Which of 10 crystals that contain gallium has a maximum zone-centre phonon frequency without LO shift of 276.68 cm⁻¹, within 20.00 cm⁻¹? The maximum zone-centre phonon frequency without LO shift is calculated with MACE-MPA-0 in MACE 0.3.16, one candidate at a time.

For each candidate the volume per atom is already known from earlier calculations:

```
candidate	volume per atom (Å³)
Ga4InAuSe8 (F-43m)	23.95
NaSrGa6 (P4/mmm)	21.57
Li3GaO3 (R32)	14.28
Ga3Sb2N (Imm2)	22.64
AlGaBi2 (Pmc2_1)	33.04
GaIn2N3 (P-3m1)	11.87
Ga5In3N8 (Pm)	13.15
GaTlAsP (Pmm2)	25.65
Ga4TeSeS2 (Fmm2)	25.28
Ga3AlAs4 (P3m1)	23.66
```

For crystals that contain gallium, earlier results show that volume per atom and maximum zone-centre phonon frequency without LO shift mostly move in opposite directions: a larger volume per atom usually means a lower maximum zone-centre phonon frequency without LO shift. The choice follows from this.

The search starts with Ga3Sb2N, which gives 426.23 cm⁻¹. To bring the value down, we pick a crystal whose volume per atom is larger: GaTlAsP, at 25.65 Å³. The result is 283.95 cm⁻¹. This is the crystal we were looking for, so the search ends here.